The transverse speed of sound of 14 crystals that contain calcium is calculated one by one with PET-OMAD-S (UPET) until one reaches 3.399 km/s within 0.100 km/s. Mean atomic mass is available for every candidate:

| candidate | structure | mean atomic mass (u) |
|---|---|---|
| Ca3SbN | Pm-3m | 51.20 |
| Ca6BiPCl6 | P4/mmm | 49.51 |
| BaCaPd4Sb4 | I4/mmm | 109.01 |
| Ca4SO3 | Pm-3m | 30.05 |
| Ca3PbS4 | Pm-3m | 56.96 |
| Ca2Pb | antifluorite | 95.79 |
| Ca2Si | antifluorite | 36.08 |
| Ca2CdPd2 | Immm | 81.08 |
| Sr3Ca3V4O14 | Cmmm | 33.79 |
| CaPd5 | P6/mmm | 95.36 |
| CaAuBi | half-Heusler | 148.68 |
| Ca3PbTe4 | Pm-3m | 104.73 |
| Ca2GaSb | Amm2 | 67.91 |
| CaRh2Si2 | I4/mmm | 60.41 |

The choice of candidates relies on earlier results for crystals that contain calcium, in which a higher mean atomic mass has mostly come with a lower transverse speed of sound.

1. The first candidate, Ca2GaSb, gives 2.355 km/s.
2. Below target, so lower mean atomic mass next: Ca4SO3, mean atomic mass 30.05 u, gives 4.502 km/s.
3. A line through the last two points gives mean atomic mass near 49.50 u. Ca6BiPCl6, at 49.51 u, is nearest. Result 2.849 km/s.
4. Linear estimate puts the mean atomic mass at about 43.04 u, so Ca2Si (36.08 u) is next. It gives 3.377 km/s.

That meets the target of 3.399 km/s, so this crystal is the one looked for. Stopped after four runs.